Question: which of 11 crystals of space group P4/mcc has a volume per atom of 18.966 Å³, within 0.300 Å³? Method: PBEsol in Quantum ESPRESSO, one candidate per run. The table below gives the known mean atomic mass of every candidate.

```
candidate	mean atomic mass (u)
Sr2RuSnO6	49.10
Sr2NiWO6	51.38
Sr2ZrTiO6	41.03
Sr2TiSnO6	43.78
Ti4NiP	46.86
ZrTiPb2O6	64.95
Nb4NiSi	76.40
Sr2TaGaO6	52.19
Zr4AuP	98.81
NbTe4	120.66
Nb4NiSn	91.50
```

The choice is guided by earlier results for crystals of space group P4/mcc. In these, a higher mean atomic mass mostly comes with a larger volume per atom.

1. Starting with Nb4NiSn gives 17.272 Å³.
2. Too low. Zr4AuP is chosen next for its higher mean atomic mass of 98.81 u. The result is 19.137 Å³.

The search ends with this crystal, after two runs. Its result is within the tolerance.